I looked for the strain along [110] under uniaxial stress at which the volume per atom of Hg2Pt (P4/mmm) comes to 21.87 Å³, within 0.01 Å³, using PBEsol in VASP 6.6.1. Runs are possible only at -3, -1.5, 0, +1.5 and +3 %.

Run one, at +1.5 %: 21.97 Å³. The value so far is too high. Since stretching a crystal usually gives it more volume, the next run was 0 %, which gave 21.92 Å³. A straight line through the last two runs reaches the target at about -1.5 %. The nearest available setting is -1.5 %, which gives 21.87 Å³. This lies within the tolerance of the target, which ends the search.